Here we search 13 crystals that contain sulfur for a Grüneisen parameter of 1.327, allowing 0.050. The calculations use PBEsol in VASP 6.6.1 and treat one candidate at a time. For reference, we list the formation energy of each candidate. These values come from earlier calculations.

| candidate | structure | formation energy (eV/atom) |
|---|---|---|
| Li8SeS3 | Pm-3m | -1.330 |
| MgS | rock salt | -1.492 |
| La4Te3S | Pm-3m | -1.671 |
| AlPS4 | I-4 | -0.585 |
| SiS2 | P3_221 | -0.559 |
| HfS2 | Fd-3m | -1.599 |
| SrWS4 | I4_1/a | -0.951 |
| HfSnS4 | I-4 | -0.736 |
| Rb2S | antifluorite | -1.035 |
| Zn2CdS3 | I-4m2 | -0.736 |
| K2Li2SeS | Imma | -1.235 |
| ScCuS2 | P3m1 | -1.346 |
| Mg4Se3S | Pm-3m | -1.306 |

The choice is guided by what earlier results show for crystals that contain sulfur. Within this group, a higher formation energy mostly comes with a smaller Grüneisen parameter. Our starting candidate is Zn2CdS3. Its Grüneisen parameter turns out to be 0.716. Since the value is too low, the next candidate should have a lower formation energy. We take K2Li2SeS, with -1.235 eV/atom, which gives 1.358. Since this falls within the tolerance, this crystal is the answer, found after two runs.